Locating the biaxial strain in the (0001) plane at which BaTiO3 (R3m) attains a given volume per atom

A series of AM05 calculations in VASP was undertaken to establish the biaxial strain in the (0001) plane at which the volume per atom of BaTiO3 (R3m) lies within 0.030 Å³ of 13.224 Å³. Only the settings -1, 0, +1 and +2 % are open to calculation in the present work.

The initial run was made at +2 % and produced 13.463 Å³. Because stretching a crystal usually gives it more volume, a value that is too high indicates which side of the range to pursue. The run at 0 % was chosen on that basis and yields 13.001 Å³.

On a straight-line estimate through the last two results, the target lies at about +1.0 %. The next run was therefore made at +1 %, the nearest possible setting, and gave 13.229 Å³. The tolerance is met, and the search is accordingly closed.